The search looks among 13 crystals of space group Pm for one with a formation energy of -3.1904 eV/atom, to within 0.0600 eV/atom. Candidates are calculated one after the other with LDA in SIESTA.

The candidates and their mean nearest-neighbour distance, as found in earlier calculations, are as follows.

```
candidate,mean nearest-neighbour distance (Å)
PtIr3Si3Ge,2.4000
Al3Ga2InP6,2.3603
LiInBi7SbTe14,3.0185
Ta3NbO10,1.9172
Ga8Te3Se3S2,2.4387
HfNb3Si4,2.4964
Ti3VSi4,2.4318
TaPtAs2I2,2.6160
TaMo3Te3Se5,2.5868
TaPtAs2Cl2,2.4810
ZrHfNiP,2.4509
TaPtAs2Br2,2.5652
Mg2ZnCdSO3,2.0232
```

The choice is guided by a trend seen in earlier results for crystals of space group Pm: those with a larger mean nearest-neighbour distance mostly show a higher formation energy.

The search starts with TaPtAs2Cl2, whose formation energy comes out as -0.5798 eV/atom.

To bring the value down, a crystal with a smaller mean nearest-neighbour distance is chosen: Ta3NbO10, at 1.9172 Å. It gives -3.2032 eV/atom.

With this result the target is met, and the search among the crystals is complete.